The question is at which biaxial strain in the (0001) plane the mean nearest-neighbour distance of GeSnTeSe (R3m) reaches 2.9186 Å, within 0.0040 Å. I answered it with PBEsol calculations in CP2K. The set of possible settings is fixed: -3, -1.5, 0, +1.5 and +3 %.

I started at -3 %, which gives 2.8572 Å. So far the value is too low. The next setting follows from the fact that stretching a crystal usually moves its atoms apart, which points to 0 %. Its result is 2.8984 Å. From the last two runs, a linear estimate lands at about +1.5 %. At +1.5 %, the closest setting available, the result is 2.9193 Å. That result is within the tolerance of the target, which ends the search.